The task is to find, among 12 crystals that contain cadmium, one whose maximum zone-centre phonon frequency without LO shift is 480.6 cm⁻¹ to within 20.0 cm⁻¹. Each candidate is calculated in turn with MACE-MPA-0 in MACE. To guide the search we use the mean atomic mass, already known for each candidate and listed below.

```
candidate	structure	mean atomic mass (u)
Cd5PbTe5Se	P3m1	124
Zn2Cd2HgS5	R3m	72
GaCd4AgO6	P2/m	60
Mg3CdO4	P-4m2	31
Mg3CdO4	Pm	31
Zn4CdAu2Pt	R-3m	120
CdCo2O3	I-4m2	46
TiCdTeO2	P4/mmm	64
ZnCd2N2	I4/mmm	64
Zn3Cd3Te5S	Pmmm	100
Mn4CdP4S	I4/mmm	49
Mg2CdSnO4	Imm2	43
```

For crystals that contain cadmium, earlier results give a useful rule: the mean atomic mass and the maximum zone-centre phonon frequency without LO shift mostly move in opposite directions, so a higher mean atomic mass points to a lower maximum zone-centre phonon frequency without LO shift. We let this guide the search. For Mg3CdO4 (Pm), our first candidate, the calculation gives 544.9 cm⁻¹. Too high. We therefore choose Mg2CdSnO4, with a higher mean atomic mass of 43 u, and obtain 560.5 cm⁻¹. This is a reminder that mean atomic mass is only a guide. The result for Mg2CdSnO4 went the wrong way, and the search goes on. To bring the result down, we pick a crystal with a higher mean atomic mass, namely GaCd4AgO6 at 60 u. The calculation gives 455.2 cm⁻¹. From the last two results, a straight line suggests a mean atomic mass of roughly 56 u. Among the candidates still open, Mn4CdP4S is closest with 49 u. It gives 368.7 cm⁻¹. Here the rule of thumb fails: Mn4CdP4S takes us further from the target. The mean atomic mass alone does not decide the result, but we continue. Since we are below the target, we move to a lower mean atomic mass. The candidate is CdCo2O3 (46 u), and it gives 467.0 cm⁻¹. At 467.0 cm⁻¹, CdCo2O3 meets the target of 480.6 cm⁻¹, and the search ends after five runs.